Goal for FeNiB2 (Pmn2_1): find the share of Ni replaced by Pd at which its density reaches 7.17 g/cm³, within 0.06 g/cm³. We calculate this with MACE-MPA-0 in MACE. The available settings are limited to 0, 25, 75 and 100 %, and the answer must be sought among these.

First run at 75 %: 8.00 g/cm³. Too high so far. To see which direction helps, a second run at 100 %: 8.26 g/cm³. Wrong way. A run at 25 %, on the opposite side, gives 7.46 g/cm³. Right direction, not far enough yet. Next is 0 %: 7.14 g/cm³. Close enough to 7.17 g/cm³, so we're done.